The aim is to find the pressure at which the mean nearest-neighbour distance of TiSi2SnO8 (P3) reaches 1.702 Å within 0.001 Å. Each run uses MACE-MPA-0 in MACE 0.3.16. Only the settings 0, 1.5, 3 and 4.5 GPa are available for calculation.

A first calculation at 0 GPa gives 1.714 Å. The search has so far given a value that is too high. We used the fact that pressure usually brings the atoms closer together to choose the next setting. That setting is 3 GPa. The result is 1.706 Å.

A linear estimate from the last two runs places the target near 4.5 GPa. The run at 4.5 GPa, the nearest available setting, gives 1.703 Å. This result matches the target of 1.702 Å within the tolerance. The search ends here, after three runs.

Every run described above appears in the table below, listed in the order it was made.

```
pressure (GPa)  mean nearest-neighbour distance (Å)
0                                             1.714
3                                             1.706
4.5                                           1.703
```